Target: a band gap of 0.639 eV for AlGa2As3 (Imm2), with a tolerance of 0.020 eV. The setting to vary is the biaxial strain in the (001) plane, and the calculations use PBE+D3(BJ)+SOC in GPAW 26.7.0. All structures used here come from a prior relaxation with PBEsol. The settings available for the runs are -2, -1, 0, +1 and +2 %, and no others.

Run one is at 0 %. It gives 0.893 eV. That is too high. One run does not show which way to go, so a second run follows at +1 %. It gives 0.775 eV.

From the last two runs, a linear estimate points to +2.2 %. Rounding to the nearest available setting, we run at +2 % and obtain 0.648 eV. This is within the tolerance, so the search ends here.